### Selecting from sheets that contain bismuth by ionisation energy

Which of 11 sheets that contain bismuth has an ionisation energy of 5.7 eV, within 0.1 eV? The ionisation energy is calculated for one candidate at a time with PBE+D3 in CP2K.

The band gap of each candidate is known from earlier calculations and is listed in the following table.

| candidate | form | band gap (eV) |
|---|---|---|
| Bi2S2O | 2 layers | 0.713 |
| Bi2S3 | single layer | 1.091 |
| Bi2Se3 | single layer | 0.901 |
| Bi2Te3 | 3 layers | 0.453 |
| BiSbTe3 | 2 layers | 0.402 |
| BiSbSe3 | single layer | 0.657 |
| InBiSe3 | single layer | 0.660 |
| BiSbTe2Se | 2 layers | 0.484 |
| BiSbS3 | single layer | 0.741 |
| InBi2SbS6 | single layer | 1.361 |
| Bi2Se2S | single layer | 0.933 |

In sheets that contain bismuth, as earlier results show, those with a larger band gap mostly also have a higher ionisation energy. The search is directed accordingly.

We start with Bi2Se2S, which gives 6.2 eV. The result lies above the target. Moving to a smaller band gap, we calculate BiSbS3 (band gap 0.741 eV) and find 6.1 eV. Because this is too high, the search moves to BiSbSe3, a crystal with a smaller band gap of 0.657 eV. Its result is 5.6 eV. The search thus ends with this crystal, which meets the target within the tolerance.